Screening crystals of space group R3c by formation energy

I look for a formation energy of -1.105 eV/atom, within 0.090 eV/atom, among 12 crystals of space group R3c. Each candidate is calculated separately with PBE in Quantum ESPRESSO.

I start from the mean nearest-neighbour distances calculated earlier for each candidate.

| candidate | mean nearest-neighbour distance (Å) |
|---|---|
| VIrO3 | 2.0131 |
| TiCrO3 | 1.9863 |
| ScInO3 | 2.0909 |
| ScGaO3 | 1.9776 |
| CrInO3 | 2.0191 |
| Ag3BiSe3 | 2.6195 |
| ScCrO3 | 2.0052 |
| AlInO3 | 1.9506 |
| NiBiO3 | 2.0468 |
| GaInS3 | 2.4366 |
| TiRuO3 | 1.9807 |
| Zr3CN | 2.2839 |

Among crystals of space group R3c, a larger mean nearest-neighbour distance has mostly gone with a higher formation energy in earlier results. This guides my choice.

1. I start with AlInO3. Its formation energy comes out at -2.184 eV/atom.
2. Below target. The next choice is Zr3CN, with a larger mean nearest-neighbour distance of 2.2839 Å, giving -1.064 eV/atom.

The search ends with Zr3CN: -1.064 eV/atom.